Goal of this workflow: a volume per atom of 12.120 Å³ (within 0.020 Å³) for AlNi (CsCl type), reached by adjusting the strain along [111] under uniaxial stress. Each run is a PET-OMat-S calculation in UPET. Only the following settings are available for runs: -1.5, 0, +1.5 and +3 %.

Our first setting is 0 %, which gives 12.016 Å³. We know that stretching a crystal usually gives it more volume. With the current value too low, the workflow steps to +3 % and obtains 12.230 Å³. A linear estimate from the last two runs suggests +1.5 %. The nearest setting on offer is +1.5 %, and it gives 12.124 Å³. Since the value is within the tolerance, the workflow stops at this point.